## Thickness of a film with (100) faces and the mean nearest-neighbour distance of ZnSnN2 (Pca2_1)

Calculations with PBE, performed in the unnamed code, are used to determine the thickness of a film with (100) faces at which ZnSnN2 (Pca2_1) attains a mean nearest-neighbour distance of 2.0224 Å, within 0.0030 Å. Calculations can be carried out only at the following settings: 5.9, 8.9, 11.8 and 14.8 Å.

The initial run is made at 8.9 Å and gives 1.9997 Å. With the value too low and the trend unknown, the next run is placed at 11.8 Å, giving 2.0139 Å.

The last step went the right way but not far enough, so the next run is made further on, at 14.8 Å. It gives 2.0216 Å. This result lies within the tolerance, and the search ended.